In this exercise we ask at which biaxial strain in the (001) plane the mean nearest-neighbour distance of Fe3CoNi2 (C2/m) reaches 2.461 Å, within 0.002 Å. We answer the question with SevenNet-0 calculations in SevenNet. The calculations in this exercise can only be run at the following settings: 0, +1, +2 and +3 %.

Our first run is at 0 %, and it comes out at 2.503 Å. Since the first run already sat at an end of the range and came out too high, the search can only move the other way. +1 % gives 2.492 Å. If we draw a straight line through the two most recent results, it meets the target near +3.8 %. We therefore run at +3 %, the closest setting we can use, and get 2.461 Å. That is close enough to the target of 2.461 Å, and the search stops after three runs.